The aim was to find the biaxial strain in the (001) plane at which the volume per atom of ZnCoO2 (Cm) reached 11.45 Å³, within 0.02 Å³. This was answered with rigid-ion Morse calculations in LAMMPS. No runs were possible between or beyond the listed settings, which were -3, -2, -1 and 0 %.

At -1 %, the first run gave 11.70 Å³.

Because stretching a crystal usually gives it more volume and the value so far was too high, the setting -3 % was tried next. It gave 11.46 Å³. This was within the tolerance, and the search ended after two runs.